The goal is to find the thickness of a film with (010) faces that brings the mean nearest-neighbour distance of Hf3TiN2 (Amm2) to 2.145 Å, with a tolerance of 0.001 Å. Each run is a PBEsol calculation in GPAW 26.7.0. You can only run the calculation at the following settings: 3.7, 7.5, 11.2 and 15 Å.

The first run, at 7.5 Å, gives 2.141 Å. We are below the target. To find out which direction helps, we run at 15 Å as well, which gives 2.149 Å. With the target bracketed by 7.5 Å and 15 Å, the next setting is 11.2 Å. It gives 2.146 Å. The result is within the tolerance, and the search is finished after three runs.